### Crystals that contain indium screened for a given effective electron mass

Among 11 crystals that contain indium, we looked for a crystal with an effective electron mass of 0.434 mₑ, within 0.020 mₑ. Each candidate was calculated separately with revPBE in SIESTA.

Earlier calculations had given the band gap for every candidate. The values were as follows.

```
candidate          band gap (eV)
AlGaIn4N6 (Cm)              0.35
InP (zinc blende)           0.45
GaInP2N4O2 (P1)             2.58
Ga2InP3 (R3)                0.76
ScInCu2O4 (P2/m)            1.17
RbZr2InO6 (I-42m)           1.51
InP (wurtzite)              0.46
GaInO3 (R32)                1.16
Ga2InAsP2 (Imm2)            0.42
InAgPCl (P3m1)              0.91
InBN2 (P3m1)                0.78
```

The choice of the next candidate followed earlier results for crystals that contain indium, in which a larger band gap was mostly accompanied by a larger effective electron mass.

The first candidate was AlGaIn4N6, whose effective electron mass came out at 0.056 mₑ.

That was too low, so a crystal with a larger band gap came next: RbZr2InO6, whose band gap was 1.51 eV. It gave 0.448 mₑ.

This crystal met the requirement, and no further candidates were checked.